# GaInAs2 (R-3m): reaching a target in-plane stress by varying the biaxial strain in the (0001) plane

Our aim is an in-plane stress of -0.53 GPa for GaInAs2 (R-3m), within 0.10 GPa, by choosing the biaxial strain in the (0001) plane. We find the right setting through PBE calculations done with VASP. The settings open to us are limited to -1.6, -0.8, +0.8 and +1.6 %, so only these can be considered.

At +1.6 %, the first calculation yields 1.20 GPa. The result is too high. Physics helps with the next choice here: more stretching needs more tensile stress. Following this, we move to +0.8 %, which gives 0.52 GPa. If we draw a straight line through the last two results, it meets the target near -0.44 %. We therefore run at -0.8 %, the closest available setting, and obtain -0.50 GPa. That lies close enough to the target of -0.53 GPa, and the search is complete after three runs.